Among 11 crystals that contain sulfur, a crystal with an effective hole mass of 0.77 mₑ (tolerance 0.02 mₑ) is sought. Candidates are calculated one after the other with rev-vdW-DF2 using CP2K. The calculations were performed on structures previously relaxed at the PBEsol level. The table below lists the candidates together with their band gap, as obtained in earlier calculations.

```
candidate           band gap (eV)
Zn3CdHgS5 (R3m)               0.7
CdZnS2 (P6_3mc)               1.3
ZrS2 (Pca2_1)                 0.9
Li2CdSnS4 (Pmn2_1)            2.0
Cd3Pb2SeS4 (Imm2)             0.9
Mg2Sn2SeS3 (Pm)               0.5
LuAlGa2S6 (R3)                1.3
Cu8SeSO2 (F-43m)              1.2
Mg3TeSeS (P3m1)               1.2
Mg2Cd3SeS4 (Imm2)             0.4
HfSnS4 (Imma)                 0.3
```

In earlier results for crystals that contain sulfur, the band gap and the effective hole mass mostly rise together: a larger band gap is accompanied by a larger effective hole mass. The choice of candidates follows this trend.

The first candidate is Cu8SeSO2, and its effective hole mass comes out as 0.38 mₑ.

As the value lies below the target, Li2CdSnS4 is selected, having a larger band gap of 2.0 eV. It gives 0.76 mₑ.

The crystal looked for is thus identified, its result matching the target of 0.77 mₑ.